Looking through crystals of space group I-4 that contain sulfur for a given band gap

We're looking among 15 crystals of space group I-4 that contain sulfur for one with a band gap of 3.607 eV, give or take 0.090 eV. Each candidate is calculated with HSE06 in VASP, one after the other. We took the structures as relaxed with r2SCAN and then ran the calculations on them.

The mean atomic mass of every candidate is known in advance, so here it is.

\begin{tabular}{lr}
\hline
candidate & mean atomic mass (u) \\
\hline
ZnCu2SiS4 & 44 \\
TiSnS4 & 49 \\
AlPS4 & 31 \\
CuAu2PS4 & 77 \\
InTlTeS4 & 82 \\
Cu2ZnSnS4 & 55 \\
HfSnS4 & 71 \\
Cu2HgGeS4 & 66 \\
InTlAg2S4 & 83 \\
TiZnCuAgS4 & 52 \\
ScTlAg2S4 & 74 \\
AlAg2BS4 & 48 \\
HfZnCu2S4 & 62 \\
Na2CuPS4 & 34 \\
In2CdS4 & 67 \\
\hline
\end{tabular}

Among crystals of space group I-4 that contain sulfur, a higher mean atomic mass has mostly gone with a smaller band gap in earlier results, so we can use the mean atomic mass as a guide.

We start with HfZnCu2S4, and its band gap comes out at 2.443 eV. We're under the target, so the next candidate should have a lower mean atomic mass. ZnCu2SiS4 has 44 u, and it comes out at 3.035 eV. Since that's too low, we look for a lower mean atomic mass. For Na2CuPS4 the mean atomic mass is 34 u, and the result is 3.416 eV. The value is below the target, so we move to AlPS4, with its lower mean atomic mass of 31 u. It gives 3.555 eV. This is close enough to the target of 3.607 eV, so the search can stop with this crystal.